# Finding a match for a given ionisation energy in films with (001) faces

There are 12 films with (001) faces. We need one with an ionisation energy of 6.18 eV within 0.10 eV. Each candidate is run separately with PBEsol in the unnamed code. Band gap for each candidate, known from earlier calculations:

```
candidate	crystal structure	film	band gap (eV)
ZrTiO4(001)	P2/c	12.7 Å	2.3
KF(001)	rock salt	10.6 Å	5.3
NiP2(001)	Pa-3	5.4 Å	0.2
LaRhO3(001)	Pnma	5.4 Å	0.1
LiAlO2(001)	P4_12_12	7.8 Å	3.8
TaGaO4(001)	P2/c	9.9 Å	2.9
CaC2(001)	I4/mmm	12.7 Å	1.4
Li2O(001)	Pnma	5.8 Å	2.4
BaMoO4(001)	I4_1/a	9.5 Å	3.9
ZrSiO4(001)	I4_1/a	13.1 Å	4.1
GeN2(001)	Pa-3	7.0 Å	0.9
Al2Ga2SiO8(001)	C2/m	22.4 Å	1.8
```

For films with (001) faces, earlier results show a trend: those with a larger band gap mostly have a higher ionisation energy. The search uses this.

Run 1 is CaC2(001). The ionisation energy comes out at 5.99 eV.

The result is below target. We move to a larger band gap and pick ZrTiO4(001) (2.3 eV). Result: 6.14 eV.

This crystal fits the target 6.18 eV. The search ends here, after two runs.